### The shear modulus of crystals that contain copper and how to select by it

The task is to pick from 11 crystals that contain copper the one whose shear modulus comes within 3 GPa of 38 GPa. Calculations with PET-OMat-S in UPET 0.3.1 are run for one candidate at a time. From earlier calculations we have the volume per atom for each candidate. These values are shown below.

| candidate | structure | volume per atom (Å³) |
|---|---|---|
| CuSiP2 | I-42d | 18.041 |
| Ni2Cu2Ir | R-3m | 12.179 |
| Al3Cu | C2/m | 15.003 |
| Ni3Cu3Ir2 | P2/m | 12.364 |
| ScGaCu2Se4 | I-4 | 23.632 |
| CoCu4Ag | Cm | 12.691 |
| NiCuSe2S2 | P2/m | 17.575 |
| CoNiCuMo | I-4m2 | 12.031 |
| Zn2Cu3 | Immm | 12.700 |
| CuPtTe2 | P4/mmm | 21.278 |
| AlCoCuIr | F-43m | 12.651 |

Earlier results for crystals that contain copper show that volume per atom and shear modulus mostly move in opposite directions, so that a larger volume per atom tends to go with a smaller value of shear modulus. We use this to guide the choice among the candidates.

First we calculate ScGaCu2Se4 and obtain a shear modulus of 17 GPa. This is too low, so we turn to a crystal with a smaller volume per atom: CuPtTe2, whose volume per atom is 21.278 Å³. It gives 19 GPa. That falls short, so we pick a candidate with a smaller volume per atom, namely CuSiP2 (18.041 Å³), which yields 15 GPa. With CuSiP2 the value moved the wrong way, which shows that the volume per atom is not the only thing that matters. We carry on. Since the result is too low, we choose Al3Cu, whose volume per atom of 15.003 Å³ is smaller. The calculation gives 30 GPa. A straight line through the last two results puts the target at a volume per atom of about 13.383 Å³. Of the candidates left, Zn2Cu3 comes nearest with 12.700 Å³, and it gives 38 GPa. So the answer is Zn2Cu3, with 38 GPa, found after five runs.